Target: an elastic constant C11 of 154.9 GPa, within 8.0 GPa, from a pool of 8 crystals that contain barium. Each run covers one candidate, using MACE-MPA-0 in MACE. Earlier calculations give the formation energy of each candidate, listed below.

```
candidate            formation energy (eV/atom)
Ba2Mg (I4/mcm)                             0.01
Ba2Sn3PbO9 (P4/mmm)                       -2.05
BaSrCd4As4 (P-3m1)                        -0.64
BaHf2PbO6 (P4/mmm)                        -3.11
Ba2YTaO6 (P4/mmm)                         -3.18
BaBe2P2 (I4/mmm)                          -0.70
BaSrTiNbO6 (P4/nmm)                       -3.09
Ba2ZrTiS6 (Fm-3m)                         -1.69
```

Guiding the search is a trend seen earlier in crystals that contain barium, whose members with a higher formation energy mostly show a lower elastic constant C11.

First up is BaSrCd4As4: 91.9 GPa.

With the result too low, we turn to Ba2Sn3PbO9, which has a lower formation energy (-2.05 eV/atom). Result: 243.6 GPa.

Too high. Moving to a higher formation energy, we try BaBe2P2 (-0.70 eV/atom) and get 152.1 GPa.

With this result, the crystal that was looked for is found after three runs.